Search over pressure for a target density of WSe2 (P6_3/mmc)

The question is which pressure brings the density of WSe2 (P6_3/mmc) to 10.446 g/cm³ within 0.030 g/cm³. It is answered by runs with PET-OMAD-S+D3(BJ) in UPET. Results can be obtained at 0, 1.5, 3 and 6 GPa only.

A first calculation at 0 GPa yields 10.047 g/cm³.

So far the value is too low. It is known that pressure raises the density. This points to 3 GPa as the next setting. The result is 10.429 g/cm³. This matches the target of 10.446 g/cm³ within the tolerance. The search stops here.